The aim is to find the strain along [001] under uniaxial stress that brings the transverse strain of KCr3O8 (C2/m) to -0.110 %, to within 0.030 %. Each run is a calculation with PBEsol in VASP 6.6.1. Calculations are available only at -2, -1, +1 and +2 %.

Starting at -1 %, the result is 0.199 %. So far the value is too high. It is known that a crystal that is stretched in one direction usually shrinks across it, and this points to +2 % as the next setting. The calculation there gives -0.247 %. The last two runs, joined by a straight line, point to about +1.1 %. The nearest setting on offer is +1 %. It gives -0.114 %. Since the value is now within the tolerance, no further runs are needed. The search took three runs in all.